### Which biaxial strain in the (0001) plane gives Si2GeC (P3m1) the strain normal to the plane we want?

For Si2GeC (P3m1), which biaxial strain in the (0001) plane gives a strain normal to the plane of -0.548 %, within 0.100 %? I find out by running PBE calculations in VASP. For this exercise, runs are possible at -3, -1.5, +1.5 and +3 % only.

I start at -3 % and get 1.875 %. The value so far is too high. Since a crystal that is stretched in a plane usually gets thinner across it, I know which side to search on, and I try -1.5 % next. It gives 0.553 %. I moved in the right direction but fell short, so the next run is at +3 %, further on. It gives -0.940 %. Drawing a straight line through the last two results, I expect the target near +1.8 %. I run the closest available setting, +1.5 %, and get -0.498 %. The result lies within the tolerance, so I am done after four runs.